On the biaxial strain in the (001) plane required for a given volume per atom of NbWO4 (Cmmm)

To find the biaxial strain in the (001) plane at which NbWO4 (Cmmm) has a volume per atom of 11.81 Å³ (within 0.04 Å³), I ran a series of PBEsol calculations in VASP. It should be said that the calculations are restricted to 0, +1.2, +2.4 and +3.6 %.

At 0 %, the calculation gives 11.33 Å³. At this point the result is too low. It is known that stretching a crystal usually gives it more volume, so the search moves to +2.4 %. This gives 11.70 Å³. A straight line through the last two runs reaches the target at about +3.1 %. The nearest available setting is +3.6 %, which gave 11.90 Å³. The target of 11.81 Å³ falls between the results obtained at the neighbouring settings +2.4 % and +3.6 %. Neither is within the tolerance, so no setting is found. The closest result is the one for +3.6 %, namely 11.90 Å³. A linear estimate between the two points gives about +3.1 %.